Here I looked for the biaxial strain in the (001) plane that gives SrO2 (Cmcm) a density of 3.920 g/cm³, allowing a deviation of 0.009 g/cm³. All runs used PBEsol in VASP. Since the calculations can only be done at -1, 0, +1 and +2 %, the question really comes down to which of these settings gets closest.

Starting at +2 %, the value is 3.741 g/cm³. The current result is too low, and stretching a crystal usually lowers its density. Putting those two together, the next setting to try was +1 %. It gave 3.801 g/cm³. From the last two runs, a linear estimate gives about −1.0 %. Taking the nearest available setting, −1 %, the result is 3.925 g/cm³. This result is within the tolerance, which ends the search.